We ask at which biaxial strain in the (001) plane the minimum direct gap of LaAl2BiO6 (P4_2/mcm) reaches 3.38 eV, within 0.01 eV. r2SCAN calculations in VASP answer this. Calculations are available only at -3, -2, -1 and 0 %.

The search begins at 0 %, with a result of 3.50 eV. The search began at an end of the available settings. That result exceeds the target. The next candidate is −2 %, on the only side left. It yields 3.44 eV. The value moved the right way but not far enough. Going on to −3 % gives 3.38 eV. This value is close enough to 3.38 eV. The search is complete after three runs.